Aim: find the pressure at which the density of La2ScAlO6 (P4/mmm) reaches 6.30 g/cm³, within 0.02 g/cm³. Calculations with SevenNet-l3i5 in SevenNet 0.13.0 answer this. The choice of setting is limited to 0, 2.5, 5, 7.5 and 10 GPa.

The first run, at 0 GPa, gives 6.06 g/cm³. Result so far: too low. From physics, pressure raises the density. The search therefore continues with 2.5 GPa, which gives 6.14 g/cm³. A linear estimate from the last two runs gives about 7.5 GPa. The run is made at 7.5 GPa, the nearest setting. Result: 6.30 g/cm³. The target 6.30 g/cm³ is met within the tolerance. The search ends here.